### Search for the pressure that gives TiRuCN (P6_3mc) the wanted lattice parameter c

Calculations with r2SCAN (VASP) were used to establish which pressure brings the lattice parameter c of TiRuCN (P6_3mc) to 11.0359 Å, with a tolerance of 0.0050 Å. Only the settings 0, 2, 4 and 6 GPa were accessible in the calculations.

A value of 11.1478 Å is obtained in the first run, at 0 GPa.

The value obtained so far is too high. Since pressure usually shortens the lattice parameters, the next run uses 2 GPa, which gives 11.1042 Å.

A linear estimate from the last two points puts the target near 5.1 GPa, so the next run is at 6 GPa, the closest available setting. It yields 11.0391 Å.

This lies within the tolerance, so the search ends here.